A crystal with a target density among crystals that contain selenium

This section asks which of 12 crystals that contain selenium reaches a density of 5.004 g/cm³, to within 0.100 g/cm³. Candidates are calculated one by one with SevenNet-0 in SevenNet 0.13.0. The table below gives the known mean atomic mass for every candidate.

| candidate | mean atomic mass (u) |
|---|---|
| Pb4Te2SeS (Pmmm) | 149.4 |
| Sc2SeO2 (I4/mmm) | 40.2 |
| Ge6SeS5 (C2/m) | 56.3 |
| Zn5Te2Se3 (Imm2) | 81.9 |
| Sn4Se3S5 (Cm) | 72.7 |
| Zn3CdSe4 (Pmm2) | 78.1 |
| Y2CuPSe2 (I-4m2) | 71.7 |
| HfSe (WC type) | 128.7 |
| Zn2PbTe2Se (Cm) | 112.0 |
| Ba2TiNbSe6 (P-3m1) | 88.9 |
| Pb4SeS3 (Pm-3m) | 125.5 |
| Na2Se (P6_3/mmc) | 41.7 |

Among crystals that contain selenium, a higher mean atomic mass mostly goes with a higher density, as earlier results show. The search uses this to choose the next candidate.

1. Y2CuPSe2 is calculated first. The result is 4.080 g/cm³.
2. A result that is too low calls for a higher mean atomic mass. The candidate Ba2TiNbSe6 has 88.9 u. It yields 5.518 g/cm³.
3. Line through the last two results: mean atomic mass ≈ 82.8 u. Nearest candidate left is Zn5Te2Se3 at 81.9 u. It gives 5.252 g/cm³.
4. A straight line through the last two points indicates a mean atomic mass of about 75.4 u, and Zn3CdSe4, whose mean atomic mass of 78.1 u is the nearest among the rest, returns 5.163 g/cm³.
5. The result is above the target. The next candidate, Sn4Se3S5, has a lower mean atomic mass of 72.7 u and gives 4.666 g/cm³.

The search closes here without a result. The rule that guided it, applied to the values obtained, calls for a mean atomic mass from 72.7 u to 78.1 u. No untried candidate lies in that range. Of the crystals computed, Zn3CdSe4 came closest, with 5.163 g/cm³.